Among 12 crystals of space group Cmmm, a band gap of 1.4 eV, within 0.1 eV, is sought. Each candidate is calculated in turn with PBE in GPAW. Structures were relaxed beforehand with PBEsol. For all candidates the mean atomic mass is known and listed below.

| candidate | mean atomic mass (u) |
|---|---|
| Hf3SiO8 | 57.6 |
| FePb3S4 | 100.7 |
| Y3InN4 | 54.7 |
| Mg2GaTlI8 | 111.5 |
| Na6ICl5 | 36.8 |
| Ga3Ni5 | 62.8 |
| Ti3SiO8 | 25.0 |
| K2YTe2F | 73.5 |
| VCoO4 | 29.0 |
| NbW3 | 161.1 |
| Zr3SiO8 | 35.8 |
| AgAsF4 | 43.1 |

For crystals of space group Cmmm, earlier results link a higher mean atomic mass to a smaller band gap in most cases. The choice follows this rule.

The search starts with Y3InN4, which gives 0.9 eV. The value falls short of the target, so the next candidate has a lower mean atomic mass. AgAsF4, at 43.1 u, gives 1.4 eV. That is close enough to the target, and this crystal is the one looked for.